### Searching crystals that contain sodium for a chosen maximum zone-centre phonon frequency without LO shift

We search 13 crystals that contain sodium for a maximum zone-centre phonon frequency without LO shift of 185.8 cm⁻¹, within 20.0 cm⁻¹, calculating one candidate at a time with PBEsol in VASP.

The next table collects the volume per atom for each candidate, as found in earlier calculations.

| candidate | volume per atom (Å³) |
|---|---|
| KNa2Sb (Heusler) | 28.4 |
| CsNaMnH6 (F-43m) | 15.8 |
| Na2SnAs2S6 (P-3) | 22.3 |
| NaAlGe (half-Heusler) | 20.9 |
| RbNaF2 (R-3m) | 16.9 |
| Na4HgP2 (R-3m) | 25.9 |
| NaInSe2 (R-3m) | 23.8 |
| Na3Ag3I2O2 (P-4m2) | 19.3 |
| KNaSe (P4/nmm) | 31.0 |
| Na3PSe4 (I-43m) | 23.7 |
| NaCu3S2 (C2/m) | 15.9 |
| BaNaTi2O6 (P4/mmm) | 12.0 |
| BaNaTa2O6 (P4/mmm) | 13.0 |

The choice follows a trend seen in earlier results for crystals that contain sodium. Those with a larger volume per atom mostly have a lower maximum zone-centre phonon frequency without LO shift.

The first candidate is CsNaMnH6. It gives 1699.1 cm⁻¹. Too high. A larger volume per atom should help, so we try KNaSe (31.0 Å³) and get 194.9 cm⁻¹. So this is the crystal we want. The search takes two runs in total.